Screening crystals that contain hafnium by effective electron mass

The question is which of 15 crystals that contain hafnium has an effective electron mass of 0.520 mₑ, within 0.030 mₑ. The effective electron mass is calculated with LDA in GPAW 26.7.0, one candidate at a time. Before these calculations, each structure was relaxed with PBEsol. Earlier calculations give the band gap of each candidate, as listed in the table below.

| candidate | band gap (eV) |
|---|---|
| Hf2SiGeO8 (I-4) | 4.4 |
| HfSiGeSnO8 (Pm) | 1.9 |
| Cs4HfGeCl12 (R-3m) | 2.4 |
| HfSi2SnO8 (Immm) | 2.5 |
| Ba3Hf2TiO9 (P-3m1) | 2.6 |
| HfGeSn2O8 (Pmmm) | 1.2 |
| BaHfAl2O6 (P4/mmm) | 2.0 |
| HfSi5N8 (I-4) | 3.3 |
| HfSnPb2O6 (I4mm) | 2.3 |
| Ba2ZrHfO6 (P4/mmm) | 3.2 |
| CaHfAl2O6 (Imm2) | 4.1 |
| HfSiGe2O8 (Immm) | 2.3 |
| ZrHfO4 (P-4m2) | 4.2 |
| Sr2HfTiO6 (P4/mmm) | 2.4 |
| Ba3HfTi2O9 (P-3m1) | 2.1 |

Within crystals that contain hafnium, previous results suggest that a larger band gap usually comes with a larger effective electron mass, so the band gap serves as a guide. The first candidate is Ba3HfTi2O9, with a calculated effective electron mass of 0.600 mₑ. The value is too high, which points to a smaller band gap. The next choice, BaHfAl2O6 at 2.0 eV, yields 0.515 mₑ. The value is close enough to the target of 0.520 mₑ, so the search ends with this crystal.